At which strain along [111] under uniaxial stress does the mean nearest-neighbour distance of InTe (rock salt) reach 3.0972 Å, within 0.0008 Å? Calculations with AM05 in SIESTA answer this. We can run the calculation at -2.4, -1.2, 0, +1.2 and +2.4 % only.

First run: 0 %. Result: 3.1019 Å.

At this point the value is too high. The next setting follows from a known fact: stretching a crystal usually moves its atoms apart. So we take −1.2 %. This gives 3.0976 Å. This is within the tolerance. The search ends.